The pressure is sought at which the density of Al4Ga2Sb3N3 (P3m1) comes to 5.31 g/cm³, within 0.01 g/cm³. The density is calculated with r2SCAN+rVV10 in VASP. Restriction: the setting is limited to 0, 0.5, 1, 1.5 and 2 GPa.

At 0 GPa, the first run gives 5.16 g/cm³. The value so far is too low. Since pressure raises the density, the next setting is 0.5 GPa, on the side this indicates. It gives 5.20 g/cm³.

The last two runs, joined by a straight line, put the target near 1.87 GPa. Run at 2 GPa, the closest available: 5.31 g/cm³. That meets the target of 5.31 g/cm³ within the tolerance, so no further run is needed.